## Screening crystals that contain cadmium by mean nearest-neighbour distance

The task is to find which of 12 crystals that contain cadmium has a mean nearest-neighbour distance of 1.99 Å, within 0.03 Å. The mean nearest-neighbour distance is calculated with PET-OMat-S in UPET, one candidate at a time. For every candidate the mean atomic mass is already known, and the table below lists it.

| candidate | mean atomic mass (u) |
|---|---|
| Be2CdHgS4 (P3m1) | 57.41 |
| Cd3HgTe4 (P-43m) | 131.03 |
| ZnCd3Te4 (P3m1) | 114.13 |
| Mg3CdO4 (P3m1) | 31.17 |
| MgCdTeSe (P3m1) | 85.82 |
| Mg2CdSn2S5 (I4/mmm) | 55.87 |
| Cd5Te4Se (Imm2) | 115.14 |
| Mg4Zn3CdTe8 (R3m) | 89.16 |
| CdPbTe2 (R-3m) | 143.70 |
| MgCdAg2 (Heusler) | 88.11 |
| ZnCd2Te2Se (P3m1) | 104.06 |
| Zn4Cd4Te5Se3 (Pm) | 99.13 |

In earlier results for crystals that contain cadmium, the crystals whose mean atomic mass is higher mostly have a mean nearest-neighbour distance that is larger. This trend guides the choice.

1. First we calculate Cd5Te4Se, which gives 2.80 Å.
2. Since the value is too high, the next candidate is Mg3CdO4, with a lower mean atomic mass of 31.17 u. Its result is 2.01 Å.

This crystal is therefore the one we were looking for.